To find which of 10 crystals that contain tantalum reaches a density of states near the Fermi level of 0.372 states/eV per atom, to within 0.030 states/eV per atom, the candidates go through mBEEF calculations in VASP 6.6.1 one at a time. Each candidate's mean nearest-neighbour distance has been calculated before. The values are as follows.

| candidate | mean nearest-neighbour distance (Å) |
|---|---|
| TaFePb2O6 (P4/mmm) | 2.1190 |
| TaNb4C2N3 (P-6m2) | 2.2097 |
| TaNbWC3 (P3m1) | 2.1914 |
| Ta2VC3 (P-3m1) | 2.1595 |
| TaSn (zinc blende) | 2.6978 |
| Ta2AlRu3 (P4/mmm) | 2.6561 |
| TaCo2Ru (P4/mmm) | 2.5971 |
| TaNbW2 (Heusler) | 2.7634 |
| Sr2TaFeO6 (P4/mmm) | 2.1078 |
| Hf3TaN4 (P4/mmm) | 2.2016 |

Among crystals that contain tantalum, a larger mean nearest-neighbour distance has mostly gone with a higher density of states near the Fermi level in earlier results, and the search uses this to pick candidates. The first candidate is TaNb4C2N3, with a density of states near the Fermi level of 0.413 states/eV per atom. The value is above the target, so the next choice is TaNbWC3, with a smaller mean nearest-neighbour distance of 2.1914 Å, and it gives 0.384 states/eV per atom. This is the crystal the search was looking for, found after two runs.